Tuning the band gap of MgF2 (Pa-3) by pressure

At which pressure does the band gap of MgF2 (Pa-3) come to 9.84 eV, within 0.06 eV? We answer this with calculations using HSE06 in VASP. The structures come from a prior relaxation with PBEsol. Runs are possible only at 0, 5, 10 and 20 GPa, and the search therefore stays within this set.

At 0 GPa, the first calculation yields 9.33 eV.

The value from the first run is too low. That run used an extreme setting, so the search moves to the one side left open and tries 10 GPa. The result is 9.97 eV.

The runs at 0 GPa and 10 GPa enclose the target. We place the next run at 5 GPa and get 9.67 eV.

Neither 5 GPa nor 10 GPa gives a result within the tolerance, although the target of 9.84 eV lies between them and no setting exists in between. The closer of the two is 10 GPa with 9.97 eV. Drawing a straight line between both results, we estimate 7.8 GPa.